At which biaxial strain in the (001) plane does the density of WSeS (Pm) reach 9.29 g/cm³, within 0.03 g/cm³? This is answered with PBE+D3(BJ) calculations in VASP. The calculations are limited to -3.6, -2.4, -1.2 and 0 %, and no other settings are possible.

The first run, at −2.4 %, gives 9.10 g/cm³. The value so far is too low. Since stretching a crystal usually lowers its density, the next setting should lie on the side that corrects this, so the next run uses −3.6 %. It gives 9.28 g/cm³. With this, the target 9.29 g/cm³ is met within the tolerance. The search is complete.